Searching films that contain nitrogen for a target electron affinity

In this example we had 8 films that contain nitrogen and wanted to find one with an electron affinity of 5.4 eV, within 0.1 eV. We calculated the electron affinity with PBE+D3 in VASP, one candidate at a time. Before these calculations, the crystal structures had been relaxed with PBE.

Before starting, we collected the band gap of every candidate from earlier calculations, as shown in the following table.

```
candidate          crystal structure   film  band gap (eV)
Si3N4(0001)                   P6_3/m  7.3 Å          1.846
MgGeN2(11-20)                   P3m1  9.7 Å          0.704
SiGeN2O(010)                      Cm  9.0 Å          1.833
ZnSiN2(11-20)                    R3m  9.3 Å          1.129
AlGaIn3As3N2(010)                 Cm  7.8 Å          0.718
InAlN2(11-20)                   P3m1  8.3 Å          0.942
Sn3N4(0001)                   P6_3/m  6.9 Å          0.249
Si2GeN4(010)                  P2_1/m  4.5 Å          0.570
```

We used a trend seen in earlier results for films that contain nitrogen: those with a larger band gap mostly had a smaller electron affinity. This guided which candidate we picked.

1. We started with SiGeN2O(010). Its electron affinity was 4.7 eV.
2. This was too low, so next we chose a crystal with a smaller band gap: ZnSiN2(11-20), whose band gap is 1.129 eV. It gave 4.3 eV.
3. Here the rule of thumb failed: the result for ZnSiN2(11-20) was further from the target than before. Other things besides the band gap played a part, so we went on. Since the value was too low, the next candidate needed a smaller band gap. We took Sn3N4(0001) (0.249 eV), which gave 5.6 eV.
4. We drew a straight line through the last two results. It reached the target at a band gap of about 0.384 eV, so we took Si2GeN4(010), the closest remaining candidate at 0.570 eV. It gave 5.4 eV.

This was the crystal we had been looking for, so the search stopped here.